Problem: find the biaxial strain in the (001) plane for which the minimum direct gap of HfWSi2O8 (Imm2) is 0.536 eV, within 0.010 eV. Method: calculations with r2SCAN, carried out in VASP. Calculations can only be carried out at the following settings: -1, 0, +1 and +2 %.

A first run is made at 0 %, and it gives 0.688 eV. The value lies above the target, but from one run we cannot tell which way to move. A run at +1 % gives 0.613 eV. The linear estimate from the last two runs is about +2.0 %. The closest setting we can use is +2 %, and there the result is 0.539 eV. Since this value lies within the tolerance, no further run is needed.